Which of 10 crystals of space group P4/mmm has a formation energy of −0.360 eV/atom, within 0.090 eV/atom? The formation energy was calculated for one candidate at a time with MACE-MPA-0 in MACE 0.3.16.

The table below gives, for each candidate, the mean nearest-neighbour distance obtained in earlier calculations.

```
candidate   mean nearest-neighbour distance (Å)
LaTiSeO2                                  2.275
Ba2TaSnO6                                 2.227
NaScNb2O6                                 2.153
ZrCrN2                                    2.184
Ba2Sn3PbO9                                2.248
BaSrGe2O6                                 2.104
Gd4BiSbC4                                 2.585
Ge2SnPbSe4                                2.962
Mg2NiAu                                   2.763
NdTiSO2                                   2.229
```

Within crystals of space group P4/mmm, the mean nearest-neighbour distance and the formation energy have mostly risen together in earlier results, those with a larger mean nearest-neighbour distance having a higher formation energy. The next candidate is chosen accordingly.

A first calculation on NaScNb2O6 yields −2.501 eV/atom. To raise the result, a candidate with a larger mean nearest-neighbour distance is needed. Mg2NiAu, at 2.763 Å, gives −0.355 eV/atom. Since the value is within the tolerance, this crystal is identified as the one sought, and no further candidates need to be examined.